A search among crystals of space group Pm for a wanted minimum direct gap

The question is this. Which of 12 crystals of space group Pm has a minimum direct gap of 2.3 eV, within 0.1 eV? The minimum direct gap is calculated for one candidate at a time, with LDA in Quantum ESPRESSO. Before these calculations, all structures were relaxed with PBEsol.

Below, the candidates appear with their known mean atomic mass.

\begin{tabular}{lr}
\hline
candidate & mean atomic mass (u) \\
\hline
Si3Ge3N8 & 29.6 \\
Al4Ga4SbP7 & 45.3 \\
MgSc2Al2CdO8 & 29.2 \\
BaSnC2S2N2Cl2 & 44.3 \\
Mg4Te3Se & 69.9 \\
Zn4Te3Se & 90.4 \\
MgSc2In2CdO8 & 41.7 \\
NaLaZn2Cd2P4 & 64.1 \\
Si5PbN8 & 32.8 \\
HfSi2SnO8 & 40.1 \\
AlIn2BN4 & 40.4 \\
MgSc2Ga2CdO8 & 35.3 \\
\hline
\end{tabular}

The choice is guided by a trend. For crystals of space group Pm, those with a higher mean atomic mass mostly show a smaller minimum direct gap.

The search starts with Si3Ge3N8, which gives 3.4 eV. This is too high. The next candidate should have a higher mean atomic mass. We take Al4Ga4SbP7, with a mean atomic mass of 45.3 u. It gives 0.5 eV. Drawing a straight line through the last two points, we expect the target at a mean atomic mass of roughly 35.6 u. We take MgSc2Ga2CdO8 (35.3 u), the nearest remaining. The result is 2.5 eV. The result lies above the target. We therefore turn to a crystal with a higher mean atomic mass: HfSi2SnO8, at 40.1 u. Its value is 2.3 eV. This is the crystal we were looking for.